Calculations with LDA, done in CP2K 2026.2, are used to find the share of Se replaced by S at which the lattice parameter c of AlAgSe2 (I-42d) comes to 10.75 Å, within a tolerance of 0.03 Å. For reference, the available settings are 0, 25, 50, 75 and 100 %, and no others.

Starting at 50 %, the calculation gives 10.68 Å. The value is below the target, and a single run cannot tell the direction, so we try 100 % next. The result is 10.38 Å.

That step led in the wrong direction. At 25 %, on the opposite side, the result is 10.76 Å. This falls within the tolerance, so the search is complete.